**Target density for Al2Ga2AsP3 (Pm): search over biaxial strain in the (100) plane**

Task: find the biaxial strain in the (100) plane at which the density of Al2Ga2AsP3 (Pm) reaches 3.49 g/cm³, within 0.01 g/cm³. Each run calculates the density with rSCAN in GPAW. Only the settings 0, +1.2, +2.4 and +3.6 % are available for runs.

A first run at 0 % yields 3.56 g/cm³.

With the value too high, the search moves toward +1.2 % because stretching a crystal usually lowers its density. That run gives 3.49 g/cm³. This is within the tolerance, so the search ends.